At which pressure does the lattice parameter a of BC2N (P222_1) reach 3.565 Å, within 0.001 Å? We answer this with a series of PET-MAD-S 1.6+D3(BJ) calculations in UPET. Because the runs could be performed only at 0, 2, 4 and 6 GPa, the search for the wanted value is restricted to these settings.

The search opens with a run at 0 GPa, which gives 3.578 Å. The value so far was too high. Because pressure usually shortens the lattice parameters, the next run used 2 GPa, which gave 3.572 Å.

A linear estimate from the last two runs points to about 4.3 GPa, so we run at 4 GPa, the closest available setting, and obtain 3.565 Å. The result falls within the tolerance, which ends the search after three runs.

All of these runs are collected in the following table in the order in which they were carried out.

```
pressure (GPa),a (Å)
0,3.578
2,3.572
4,3.565
```